## Finding a crystal with a given formation energy among crystals that contain sulfur

The question was which of 9 crystals that contain sulfur reaches a formation energy of -0.88 eV/atom within 0.03 eV/atom, and we answered it by calculating one candidate at a time with PET-OMAD-S in UPET.

Below, each candidate is shown with its known mean atomic mass.

| candidate | mean atomic mass (u) |
|---|---|
| Zn3Cd3Se5S (P3m1) | 80.02 |
| MgZn2CdS4 (P3m1) | 49.46 |
| Ge8Te7S (Pmmm) | 94.14 |
| Zn5CdSe3S3 (Cm) | 64.37 |
| Cu2ZnSnS4 (I-42m) | 54.93 |
| AuSbS2 (R-3m) | 95.71 |
| Zn2Hg2Te2SeS (Pmm2) | 112.27 |
| MgZn3HgS5 (R3m) | 58.13 |
| ZnHgTeS (R3m) | 106.41 |

Among crystals that contain sulfur, a higher mean atomic mass has mostly gone with a higher formation energy in earlier results, and this guides which candidate to try.

1. The search began with Zn3Cd3Se5S, with a result of -0.61 eV/atom.
2. The result exceeds the target, so the next choice was Cu2ZnSnS4, with its lower mean atomic mass of 54.93 u. It gives -0.49 eV/atom.
3. With Cu2ZnSnS4 the value moved the wrong way, so the mean atomic mass is not the only factor at work, and we carried on with the remaining candidates. Since the result is too high, we chose MgZn2CdS4, whose mean atomic mass is lower at 49.46 u, and obtained -0.90 eV/atom.

That is close enough to the target, -0.88 eV/atom, and the search ends with this crystal after three runs.